Finding the biaxial strain in the (001) plane that gives AlGa2BN4 (P-42m) a prescribed volume per atom

The volume per atom of AlGa2BN4 (P-42m) is to be brought to 9.761 Å³, with a tolerance of 0.010 Å³, by varying the biaxial strain in the (001) plane. All values are obtained from PBEsol calculations in Quantum ESPRESSO. It is assumed that runs are possible at 0, +0.75, +1.5 and +2.25 % and at no other settings.

A starting value of 9.587 Å³ is obtained at 0 %. It is known that stretching a crystal usually gives it more volume. With the current value too low, the setting is therefore moved to +1.5 %, and 9.725 Å³ is obtained. The last step went in the right direction but not far enough, so the setting is moved further, to +2.25 %. This gives 9.789 Å³. The target 9.761 Å³ lies between the results for the neighbouring settings +1.5 % and +2.25 %, but neither result falls within the tolerance. The closest is obtained with +2.25 %, namely 9.789 Å³. A straight line between the two results reaches the target at about +1.92 %.

A summary of all runs is given in the following table, arranged in the order in which they were made.

| strain (%) | volume per atom (Å³) |
|---|---|
| 0 | 9.587 |
| 1.5 | 9.725 |
| 2.25 | 9.789 |